Among 10 films with (001) faces, we seek an ionisation energy of 4.4 eV, within 0.1 eV. Each trial is one PBEsol calculation in VASP.

Start from mean nearest-neighbour distance, known for each candidate from earlier calculations.

```
candidate	crystal structure	film	mean nearest-neighbour distance (Å)
SiO2(001)	rutile	4.0 Å	1.6613
Y2HfO5(001)	Cmcm	16.1 Å	2.0883
KSbS2(001)	C2/c	11.7 Å	2.6024
Te3Se2O10(001)	–	9 Å, Se at the surface	1.8012
AlGaO3(001)	C2/m	5.6 Å	1.7800
Mg4ZnO5(001)	Immm	14.9 Å	2.0632
ScAlN2(001)	I4_1/amd	4.2 Å	2.0467
Cu4Ag2S3(001)	–	8 Å, Ag at the surface	2.2899
Ag2CO3(001)	P2_1/m	9.8 Å	1.5640
RhSbS(001)	P2_13	12.0 Å	2.4001
```

Guide: in earlier results for films with (001) faces, the ionisation energy is mostly lower where the mean nearest-neighbour distance is larger.

The first candidate is Mg4ZnO5(001), with an ionisation energy of 4.6 eV. Since the value is too high, Y2HfO5(001) follows, its mean nearest-neighbour distance being larger at 2.0883 Å. It yields 4.4 eV. Its value matches 4.4 eV within the tolerance, so this is the crystal looked for.